**Target band gap of InSb (wurtzite) and the corresponding thickness of a film with (10-10) faces**

We require the thickness of a film with (10-10) faces that brings the band gap of InSb (wurtzite) to 0.3 eV (tolerance 0.1 eV). Runs were made with GPAW at the PBE level. Runs are limited to 4.1, 8.1, 12.2 and 16.2 Å, and no intermediate settings are available.

Starting at 4.1 Å, the value obtained is 1.2 eV. Because the first setting was at the edge of the range and its value was too high, the remaining settings all lie in one direction. 8.1 Å follows and returns 0.8 eV. That was in the right direction but short of the target. Going further, to 16.2 Å, gives 0.3 eV. The result is within tolerance of the target of 0.3 eV, and the search closes here.